## GaAlN2 (P3m1): finding the right share of Ga replaced by In for a target lattice parameter c

Take GaAlN2 (P3m1). Which share of Ga replaced by In gives it a lattice parameter c of 10.406 Å, to within 0.030 Å? We'll find out by running SevenNet-l3i5+D3(BJ) in SevenNet. We can't pick any setting we like. We can run at 0, 25, 50, 75 and 100 %, and only there.

First run: 75 %. Result: 10.683 Å. The value is too high. To see which way it moves, we need a second run. At 25 % it's 10.334 Å. We know it's between 25 % and 75 %. Try 50 %. That gives 10.484 Å. Look at 25 % and 50 %. They are next to each other, and 10.406 Å lies between their results. But neither is within the tolerance. 25 % is closer, with 10.334 Å. If we join the two results with a straight line, we reach 10.406 Å at roughly 37 %.